## Finding the share of Sb replaced by As at which GaIn4Sb5 (Imm2) reaches a target lattice parameter c

We now ask at which share of Sb replaced by As the lattice parameter c of GaIn4Sb5 (Imm2) reaches 6.13 Å, to within 0.02 Å, and we answer this with calculations using PBEsol+D3(BJ) in SIESTA. The calculations, however, can be carried out only at 0, 40, 60, 80 and 100 %, so any answer has to come from among these settings.

Starting at 100 %, we obtain 5.97 Å.

A value that is too low at an end of the range tells us which way to go, since settings exist on one side only. The next step is 60 %, and this run gives 6.14 Å.

The result therefore lies close enough to the target of 6.13 Å, and we stop after two runs.